I wanted to find which of 10 films that contain phosphorus has an ionisation energy of 5.88 eV, within 0.04 eV, calculating the ionisation energy for one candidate at a time with PBE in CP2K 2026.2. All structures used here had first been relaxed with r2SCAN. I start from the band gap of the candidates, which earlier calculations have already determined. The values are listed below.

```
candidate         crystal structure                    film  band gap (eV)
LuPO4(110)                 I4_1/amd                   9.6 Å           4.67
AlP(10-10)                 wurtzite                  13.4 Å           1.83
GaIn4P5(11-20)                  R3m                   4.1 Å           1.90
Sr3P4(010)                     Fdd2                   8.6 Å           1.04
Ga4SbAsP2(11-20)                R3m                   6.1 Å           0.28
In2AsP(11-20)                   R3m                   8.5 Å           1.09
Al3AsPN(11-20)                 P3m1                   3.7 Å           1.66
OsP2(010)                      Pnnm                  11.8 Å           0.53
Al2BAsP2(100)                  Imm2                   7.3 Å           1.02
Al7As5P2(110)                     –  14 Å, P at the surface           0.87
```

To choose among the candidates, I rely on earlier results for films that contain phosphorus, which show that those with a larger band gap mostly have a higher ionisation energy. I began with Ga4SbAsP2(11-20), whose ionisation energy I calculated as 5.00 eV. To bring the value up, I picked In2AsP(11-20), with a larger band gap (1.09 eV), and got 5.12 eV. The result is below the target. Next came AlP(10-10), with a larger band gap of 1.83 eV, which gave 5.90 eV. This is the crystal the search was meant to find, and no further candidates need checking.